This section describes a search: at which share of Zn replaced by Cu does the volume per atom of CaZn5 (P6/mmm) come to 14.60 Å³, within 0.10 Å³? The calculations were done with PBEsol, using VASP 6.6.1. We can run the calculation at 0, 40, 60, 80 and 100 %, and at no other setting.

At 60 %, the first calculation gives 15.39 Å³. The result lies above the target, but a single run says nothing about the direction. A second run at 100 % gives 14.55 Å³. The result lies within the tolerance, which completes the search after two runs. For reference, interpolating between runs gives about 97.6 % as the setting for exactly 14.60 Å³.